From 14 crystals that contain vanadium, find one with a density of 6.721 g/cm³, to within 0.300 g/cm³. Candidates are calculated singly with r2SCAN-L in VASP. Each candidate's mean atomic mass is listed here:

\begin{tabular}{lrr}
\hline
candidate & structure & mean atomic mass (u) \\
\hline
Ti2VGe6 & C222 & 65 \\
V2W3C5 & P-6m2 & 71 \\
HfV3Co4 & Im-3m & 71 \\
ZrV3C4 & Pm-3m & 37 \\
NbV3C4 & Pm-3m & 37 \\
VMoN2 & P312 & 44 \\
VAl & Cmmm & 39 \\
V7Ru & Im-3m & 57 \\
Hf3VCo4 & Im-3m & 103 \\
VGe & P2\_13 & 62 \\
NbVC2 & R-3m & 42 \\
V7Rh & Im-3m & 57 \\
Li3VO4 & I-42m & 17 \\
VMoSi2C4 & P3m1 & 31 \\
\hline
\end{tabular}

Among crystals that contain vanadium, a higher mean atomic mass has mostly gone with a higher density in earlier results, so the search uses this as a guide.

First comes VMoSi2C4. Its density is 4.662 g/cm³.

That is too low, so a crystal with a higher mean atomic mass comes next: VMoN2, with a mean atomic mass of 44 u. It gives 7.726 g/cm³.

By a linear estimate from the last two results, the target lies at a mean atomic mass near 40 u. Closest among the rest is VAl, at 39 u, which gives 4.622 g/cm³.

The result lies below the target, so NbVC2, whose mean atomic mass is higher at 42 u, is tried. It gives 6.852 g/cm³.

That matches the target of 6.721 g/cm³, and the search stops after four runs.